Which of 11 crystals of space group R-3c reaches a band gap of 4.8 eV, within 0.2 eV? We compute candidates one by one using r2SCAN in GPAW. Before these calculations, another method, PBE, relaxes the crystal structures.

Known beforehand for all candidates, the mean atomic mass is:

```
candidate,mean atomic mass (u)
In2Se3,93.3
InF3,43.0
Al2O3,20.4
Al5Ru,39.3
LiBiO3,52.8
ScBO3,20.8
NaSr3BiO6,53.7
In2O3,55.5
Ga2O3,37.5
LiBiS3,62.4
CuOsO3,60.4
```

Earlier results for crystals of space group R-3c show that those with a higher mean atomic mass mostly have a smaller band gap. This guides the choice of candidates.

The calculation for Ga2O3, our first pick, gives 3.0 eV.

That is too low, so we move to a crystal with a lower mean atomic mass: ScBO3, at 20.8 u. It gives 4.7 eV.

This crystal is the one the search looks for, so it stops here.